Screening crystals that contain selenium for a given minimum direct gap

The task is to find a minimum direct gap of 1.737 eV, within 0.060 eV, among 8 crystals that contain selenium. Candidates are calculated one at a time using PBE in GPAW 26.7.0. Before these calculations, all structures were relaxed with a different method, PBEsol.

For every candidate, the mean atomic mass is known beforehand and given below.

| candidate | structure | mean atomic mass (u) |
|---|---|---|
| Pb4Te3Se | R3m | 161.32 |
| Pb6Te5Se | P2/m | 163.35 |
| Cd3Te2Se | I-4m2 | 111.90 |
| Cd5TeSe2S2 | Imm2 | 91.17 |
| ScAlGa4In2Se12 | P1 | 76.41 |
| ZnBeSe2 | R3m | 58.08 |
| Sn2Pb8Te5Se5 | Cm | 146.39 |
| NbSe2F | P2_12_12_1 | 67.46 |

The choice is guided by earlier results for crystals that contain selenium: where the mean atomic mass is higher, the minimum direct gap is mostly smaller.

1. We begin with Sn2Pb8Te5Se5, which gives 0.255 eV.
2. This is too low, so the next candidate has a lower mean atomic mass: ZnBeSe2, with 58.08 u. It gives 2.351 eV.
3. A linear estimate from the last two results gives a mean atomic mass of about 83.95 u. The closest remaining candidate is Cd5TeSe2S2, at 91.17 u, which yields 0.371 eV.
4. The straight line through the last two results reaches the target at a mean atomic mass of about 68.34 u. Next is NbSe2F, whose mean atomic mass of 67.46 u is nearest, and the result is 0.541 eV.

The search ends without a match. From the results so far and the rule that guided the search, the wanted crystal should have a mean atomic mass between 58.08 u and 67.46 u, but none of the untried candidates lies in that range. The closest result was that of ZnBeSe2, at 2.351 eV.